# Finding the biaxial strain in the (0001) plane at which GaAlN2 (P3m1) reaches a wanted strain normal to the plane

I search for the biaxial strain in the (0001) plane at which the strain normal to the plane of GaAlN2 (P3m1) comes to −1.7 %, accepting a deviation of 0.2 %. Each run is a PBEsol calculation in the unnamed code. I can only carry out calculations at -3, -1.5, +1.5 and +3 % and at no other setting.

My first calculation is at −1.5 %, and the result is 0.8 %. With the value too high, I use the fact that a crystal that is stretched in a plane usually gets thinner across it and pick +3 % next. This gives −1.6 %. The result lies within the tolerance, and I end the search.